The pressure at which FeCu2Sn (Amm2) reaches a target maximum atomic spin moment

At which pressure does the maximum atomic spin moment of FeCu2Sn (Amm2) reach 2.330 μB, within 0.009 μB? This is answered by calculations with PBE in FLEUR. We can perform runs at 0, 2, 4 and 6 GPa, but at no other settings.

The first run, at 0 GPa, gives 2.395 μB.

The value obtained at the extreme setting used first is too high. This leaves only the settings on one side to be examined, beginning with 2 GPa, for which the calculation gives 2.334 μB. That is within the tolerance, and no further run is needed.